The task is to pick out, from 11 crystals of space group Fmm2, one with a longitudinal speed of sound of 5.199 km/s within 0.200 km/s. The candidates are calculated singly with PBEsol in the unnamed code. Each candidate's mean atomic mass is known in advance, and the list is below.

```
candidate     mean atomic mass (u)
GaCd2AgSe2S2                  78.1
AlB3As2P2                     33.9
Si3Ge4SnC8                    36.8
Si2GeSn                       61.9
SiGe4Sn3C8                    48.2
Zr3WSi2                       85.6
Si3Sn                         50.7
In2Ag2Te3Se                  113.4
BaCuGe3                       83.8
ZnCu2SnSe2S2                  66.7
Nb4C3N                        52.7
```

For crystals of space group Fmm2, past results suggest that a lower longitudinal speed of sound usually comes with a higher mean atomic mass. We pick candidates with that in mind.

Our first calculation, for SiGe4Sn3C8, gives 7.363 km/s. The value is too high, so we went for GaCd2AgSe2S2, which has a higher mean atomic mass of 78.1 u. It gives 3.984 km/s. Going by a linear estimate from the last two results, the target lies at a mean atomic mass of about 67.3 u. The best match left is ZnCu2SnSe2S2 at 66.7 u, giving 4.555 km/s. The straight line through the last two results reaches the target at a mean atomic mass of about 53.8 u, so Nb4C3N, with 52.7 u, is next. It comes out at 7.954 km/s. From the last two points, a straight line suggests a mean atomic mass of about 64.0 u. We picked Si2GeSn, the closest remaining candidate at 61.9 u, and got 5.130 km/s. This crystal meets the target of 5.199 km/s, which completes the search.